We look for a crystal among 11 crystals that contain aluminium whose minimum direct gap is 1.375 eV, to within 0.100 eV. Each candidate is calculated in turn with PBEsol, using Quantum ESPRESSO.

Each candidate's mean atomic mass, which is known beforehand, is given below.

| candidate | structure | mean atomic mass (u) |
|---|---|---|
| AlSbN2 | Cm | 44 |
| Al5SbAs2P2 | R3m | 47 |
| AlN | NiAs type | 20 |
| ScAl2Ga5O12 | R3 | 32 |
| Ba3NbAlO7 | I4mm | 54 |
| YAl2Ga4InN8 | Pm | 41 |
| BaAlGaO3F2 | P-62c | 40 |
| LaTiAlPbO6 | F-43m | 52 |
| Al3InAs2P2 | P3m1 | 51 |
| Al2Ga2SiO8 | C2/m | 27 |
| Al3Ga2P5 | Cm | 38 |

The choice of candidates is guided by earlier results for crystals that contain aluminium, in which a higher mean atomic mass mostly came with a smaller minimum direct gap.

1. We start with Al3Ga2P5, which gives 1.931 eV.
2. Since the value is too high, the next candidate is YAl2Ga4InN8, with a higher mean atomic mass of 41 u. Its result is 1.462 eV.

It matches the target of 1.375 eV within the tolerance, and the search stops after two runs.